# Hunting through crystals that contain arsenic for a target Debye temperature

I had 11 crystals that contain arsenic and wanted one with a Debye temperature of 336 K, give or take 8 K. Using PBEsol in GPAW 26.7.0, I calculated the Debye temperature for one candidate after another. For every candidate, the mean atomic mass is already known:

\begin{tabular}{lr}
\hline
candidate & mean atomic mass (u) \\
\hline
Al2InAs3 (I-4m2) & 66 \\
Al3SbAs2 (Imm2) & 59 \\
Ag6AsPSe8 (Pm) & 87 \\
NaLi5As2 (P3m1) & 26 \\
KMgAs (P4/nmm) & 46 \\
Ga6SbAs5 (P31m) & 76 \\
In2AsP (R3m) & 84 \\
Al5Sb2As3 (Imm2) & 60 \\
Al2InAsP2 (Imm2) & 51 \\
K4Na4AsPCl2 (Pm) & 35 \\
Be2SiGeAsP3 (P1) & 36 \\
\hline
\end{tabular}

Earlier results for crystals that contain arsenic show that those with a higher mean atomic mass mostly have a lower Debye temperature, and I used this to guide my choice.

The first candidate is Al2InAsP2, and its Debye temperature comes out as 377 K. The result is above the target, so I picked Al5Sb2As3, whose mean atomic mass is higher at 60 u. It gives 333 K. That meets the target of 336 K, so this crystal is the one.